# Finding the share of Br replaced by Cl at which Cs2SnPbBr6 (Fm-3m) reaches a target formation energy

Question: what share of Br replaced by Cl gives Cs2SnPbBr6 (Fm-3m) a formation energy of -1.60 eV/atom, within 0.01 eV/atom? The runs below use PET-MAD-S 1.6 as implemented in UPET 0.3.1. I can run calculations only at the following settings: 0, 33.3, 66.7, 83.3 and 100 %.

At 0 %, the result is -1.54 eV/atom. My first run used the setting at one end of the range, and its result came out too high. That leaves only settings on one side, so I ran 66.7 % next, which gives -1.66 eV/atom. The linear estimate from the last two runs is about 33 %. I run the closest setting, 33.3 %, and get -1.60 eV/atom. The value is close enough to -1.60 eV/atom, so I end the search after three runs.